Controlling the volume per atom of NiCuAg4Sn2 (Pm) by strain along [100] under uniaxial stress

The question is at which strain along [100] under uniaxial stress the volume per atom of NiCuAg4Sn2 (Pm) reaches 17.071 Å³, within 0.004 Å³. Calculations with r2SCAN in VASP answer it. Calculations are available only at -1, -0.5, 0, +0.5 and +1 %, so the answer must be chosen from these settings.

In the first run, at 0 %, the value obtained is 17.087 Å³. The value so far is too high. Since stretching a crystal usually gives it more volume, the next run uses −0.5 %, which gives 17.069 Å³. The target of 17.071 Å³ is thereby reached within the tolerance, after two runs in total. By interpolation, a value of precisely 17.071 Å³ is expected near −0.444 %.